Candidates from a set of 9 crystals of space group P-4m2 that contain sulfur are calculated one at a time with PBEsol in SIESTA, until one shows a formation energy of -0.30 eV/atom within 0.02 eV/atom.

For each candidate, the volume per atom is known from earlier calculations and appears in the table below.

```
candidate  volume per atom (Å³)
TiSnS4                   19.941
Pb2SeS                   37.724
ZnPbS2                   26.479
Cd4TeSeS2                27.975
Hg4TeSeS2                28.703
ZrSnS4                   21.306
HfSnS4                   21.048
ZnSnS2                   25.674
Al2CS                    15.399
```

Among crystals of space group P-4m2 that contain sulfur, a larger volume per atom mostly goes with a higher formation energy in earlier results. We use this trend to choose the next candidate.

The first candidate, TiSnS4, gives -0.73 eV/atom. Since the result is too low, the next candidate has a larger volume per atom. For Hg4TeSeS2 (28.703 Å³), we obtain -0.24 eV/atom. The straight line through the last two results meets the target at a volume per atom of about 27.630 Å³, so Cd4TeSeS2, with 27.975 Å³, comes next. It gives -0.52 eV/atom. Search terminated without result. From the results so far and the search rule, the sought crystal should have a volume per atom between 27.975 Å³ and 28.703 Å³. None of the untried candidates falls in this interval. Closest value obtained: -0.24 eV/atom, for Hg4TeSeS2.